We sought the share of O replaced by F at which the maximum gap near the Fermi level of Si3GeO8 (C2/m) reaches 2.1 eV, within 0.1 eV, using AM05 calculations in SIESTA. The crystal structures had been relaxed beforehand with a different method, PBE. No setting other than 0, 4.17, 6.25 and 12.5 % is accessible to the calculations.

A first calculation at 12.5 % yielded 1.6 eV. Starting at the limit of the range, the first run gave too low a value. The remaining settings all lie on one side of it. Of these, 6.25 % comes next. Its run gives 2.1 eV. This lies within the tolerance of the target value. No further runs are needed.